## MgZnCd2O4 (Amm2): setting volume per atom by biaxial strain in the (001) plane

Target for MgZnCd2O4 (Amm2): volume per atom of 13.777 Å³, tolerance 0.020 Å³. The setting varied is biaxial strain in the (001) plane. Calculations use PBEsol in Quantum ESPRESSO. We can compute at -3.6, -2.4, -1.2 and 0 %, and at no setting in between.

The first calculation, at 0 %, returns 13.864 Å³. Current result: too high. Because stretching a crystal usually gives it more volume, -1.2 % is the setting to try next. The run gives 13.778 Å³. This result is close enough to 13.777 Å³, and the search ends.